Among crystals of four elements: a crystal with a target volume per atom

A volume per atom of 10.891 Å³ is wanted, within 0.800 Å³. The candidates are 11 crystals of four elements. Each is calculated in turn, with PET-OMat-S in UPET 0.3.1.

The candidates are listed below, with their known mean atomic mass.

\begin{tabular}{lrr}
\hline
candidate & structure & mean atomic mass (u) \\
\hline
NaMnAsO4 & Pnma & 31.0 \\
Zr2TaNbN4 & P-6m2 & 64.0 \\
Ga4SbAs2P & P1 & 72.7 \\
ZrCo5RuGe6 & Cmm2 & 71.0 \\
Na6SbPTe8 & Amm2 & 82.0 \\
YRhRu2Si2 & Cmmm & 75.0 \\
Zr2HfTiN4 & Cm & 58.1 \\
LaSmSb2Te2 & P4mm & 131.3 \\
ZnFeCo4S8 & F-43m & 43.8 \\
Cd2Sn2TeSe3 & Pmmm & 103.3 \\
MnCoNi3Pd3 & P-4m2 & 76.2 \\
\hline
\end{tabular}

Among crystals of four elements, a higher mean atomic mass has mostly been found together with a larger volume per atom. The choice of candidates is guided by this.

A first calculation is made for LaSmSb2Te2. It gives 30.430 Å³.

The value is too high. The next candidate, Zr2TaNbN4, has a lower mean atomic mass (64.0 u). For it, 11.391 Å³ is obtained.

This crystal meets the requirement. The search is finished after two runs.